Selecting among films with (110) faces by net spin moment per atom

Calculations with BLYP in SIESTA are run on one candidate at a time to find which of 9 films with (110) faces has a net spin moment per atom of 1.4 μB, within 0.1 μB. The calculations start from crystal structures that had previously been relaxed with PBEsol. Earlier calculations supply the density of states near the Fermi level of the candidates, and the table below gathers these values.

```
candidate     crystal structure                    film  DOS within 0.2 eV of the Fermi level (states/eV per atom)
FePd(110)                P4/mmm                   7.6 Å                                                      0.962
FeCoPt2(110)               Pmmm                   6.5 Å                                                      1.005
CoNiPt2(110)               Pmmm                   4.3 Å                                                      1.522
FeNi2Pt(110)               Imma                   8.5 Å                                                      0.823
Mn2CoNi(110)             P4/mmm                   8.1 Å                                                      1.130
TiCu2Au(110)             P4/mmm                   6.7 Å                                                      0.834
AlFe2Co(110)             P4/mmm                   3.9 Å                                                      0.924
Fe3Si(110)                Fm-3m                   7.8 Å                                                      0.879
CoCuSi(110)                   –  8 Å, Cu at the surface                                                      0.757
```

Earlier results for films with (110) faces show that those with a higher density of states near the Fermi level mostly have a larger net spin moment per atom, and this guided the choice of candidates. The first candidate is FeNi2Pt(110), which gives 1.2 μB. Being below the target, this calls for a higher density of states near the Fermi level. The next candidate is therefore Fe3Si(110), whose density of states near the Fermi level of 0.879 states/eV per atom leads to 1.5 μB. That result matches the target of 1.4 μB, so this crystal is the one that was sought.